### Adjusting pressure to reach a target band gap for K3Sb (Fm-3m)

At which pressure does the band gap of K3Sb (Fm-3m) come to 1.45 eV within 0.03 eV? This was determined from a series of LDA calculations performed with the unnamed plane-wave code. Runs are available at 0, 1, 2, 3 and 4 GPa and at no other settings.

The initial setting of 0 GPa results in 0.95 eV. An undershoot at the very first run, which used the outermost setting, leaves a single direction open. Moving one step in that direction, to 1 GPa, gives 1.14 eV. The last two values, joined by a straight line, point to about 2.6 GPa. Since 3 GPa is the closest available setting, it was used next and gives 1.46 eV. This lies within the tolerance, and the search ends here.